The task is to find, among 10 crystals of space group R-3, a crystal with an effective electron mass of 2.170 mₑ, give or take 0.080 mₑ. We compute the candidates one by one with LAK in VASP 6.6.1. All crystal structures had been relaxed with r2SCAN before these calculations.

Here is the band gap of each candidate, taken from earlier calculations.

<table>
<tr><th>candidate</th><th>band gap (eV)</th></tr>
<tr><td>LaTaSn2O6</td><td>2.980</td></tr>
<tr><td>AlIn3O6</td><td>2.683</td></tr>
<tr><td>Sc3AlO6</td><td>4.814</td></tr>
<tr><td>NaAuC2N2</td><td>1.969</td></tr>
<tr><td>MnGeO3</td><td>2.312</td></tr>
<tr><td>Y3AlO6</td><td>5.203</td></tr>
<tr><td>CsAuC2N2</td><td>3.660</td></tr>
<tr><td>LaNbSn2O6</td><td>2.469</td></tr>
<tr><td>TaNbAg2O6</td><td>2.029</td></tr>
<tr><td>AlGa3O6</td><td>4.486</td></tr>
</table>

We use a trend from earlier results for crystals of space group R-3: where the band gap is larger, the effective electron mass is mostly larger.

The first candidate is LaTaSn2O6. Its effective electron mass comes out as 0.508 mₑ. This is too low, so we pick a crystal with a larger band gap: Y3AlO6, at 5.203 eV. It gives 2.210 mₑ. That is the crystal we were after. The search ends.